### Control of the lattice parameter a of MgZnSeS (P3m1) by share of Zn replaced by Cd

PBEsol calculations with the unnamed plane-wave code locate the share of Zn replaced by Cd giving MgZnSeS (P3m1) a lattice parameter a of 4.115 Å (tolerance 0.008 Å). Calculations are available only at 0, 33.3, 66.7 and 100 %.

At 33.3 %, the result is 4.059 Å. This is too low, and one run does not show the direction, so a second run follows at 100 %. It gives 4.161 Å. The linear estimate is about 70 %. Its nearest available setting, 66.7 %, returns 4.114 Å. The result lies within tolerance, so the search stops after three runs.